Screening crystals that contain arsenic for density

Calculations with PET-OMAD-S in UPET determine the density of 12 crystals that contain arsenic, one at a time, until one comes to 4.07 g/cm³, within 0.05 g/cm³.

The mean atomic mass is already known for each candidate:

```
candidate         mean atomic mass (u)
CaZnAsF (P4/nmm)                    50
Na6AsPSe8 (P-4)                     55
AlIn4As5 (R3m)                      86
Al3In2As4N (R3m)                    62
AlIn2As3 (I-4m2)                    80
Al2InAs2P (Imm2)                    58
AlIn2As2N (Cm)                      70
In2AsP (Pmm2)                       84
Ga4As3P (Pm)                        67
In6Sb2As3P (Cm)                     99
AlGa4As5 (Imm2)                     68
AlGa4As5 (R3m)                      68
```

The choice among crystals that contain arsenic is guided by earlier results. Within crystals that contain arsenic, a higher mean atomic mass mostly comes with a higher density.

The search starts with Na6AsPSe8, which gives 3.79 g/cm³. With the value too low, the next candidate is Al3In2As4N, with a higher mean atomic mass (62 u). It yields 4.68 g/cm³. A straight line through the last two points suggests a mean atomic mass of about 57 u, so Al2InAs2P, with 58 u, is next. It gives 4.10 g/cm³. This crystal satisfies the target, and no further candidates are needed.